# Searching crystals that contain selenium for a given volume per atom

Among 8 crystals that contain selenium, the goal is a volume per atom of 22.66 Å³, within 0.20 Å³. Candidates are calculated individually with PBE using VASP 6.6.1.

Here is the mean atomic mass of every candidate, which is already available.

```
candidate   structure  mean atomic mass (u)
ZnBeTeSe          R3m                  70.2
RuGeSe4          Cmmm                  81.6
BaLi2SnSe4      I-42m                  73.2
Cd3TeSe2        P-3m1                 103.8
Zn4Se3S         P-43m                  66.3
La4P2Se3        P-6m2                  94.9
NbBiSe4          Cmmm                 103.0
ZnGa2Se4          I-4                  74.4
```

Earlier results show that, for crystals that contain selenium, those with a higher mean atomic mass mostly have a larger volume per atom. The choice of candidates follows this.

The first candidate, ZnBeTeSe, gives 23.15 Å³.

Since the result is too high, I moved to a crystal with a lower mean atomic mass, namely Zn4Se3S (66.3 u), which gives 22.71 Å³.

This crystal matches the target within tolerance, which ends the search.